Search for the biaxial strain in the (100) plane that gives Ti3VO8 (C2/m) a target strain normal to the plane

At which biaxial strain in the (100) plane does Ti3VO8 (C2/m) have a strain normal to the plane of 0.90 %? A deviation of up to 0.20 % is accepted. The search uses MACE-MPA-0 calculations run in MACE. No runs can be made at settings other than -1.5, -0.75, +0.75 and +1.5 %.

A first run at -1.5 % gives 1.86 %. The current value is too high. It is known that a crystal that is stretched in a plane usually gets thinner across it. The next setting is chosen on that basis. The run uses -0.75 %. It gives 0.93 %. The target of 0.90 % is met within the tolerance. The search stops here.